We want a mean nearest-neighbour distance of 2.461 Å for LiCuAgS2 (I-4m2), within 0.003 Å. The setting to change is the pressure. All runs are PET-OMat-S calculations in UPET. The available settings are 0, 2, 4 and 8 GPa. Runs at any other setting are not possible.

The first setting is 0 GPa. It gives 2.480 Å. So far the result is too high. Because pressure usually brings the atoms closer together, the next setting is 4 GPa. It gives 2.442 Å.

A linear estimate puts the target at about 2.0 GPa. We choose the nearest setting, 2 GPa. The run gives 2.459 Å. That is within the tolerance, so the search stops here.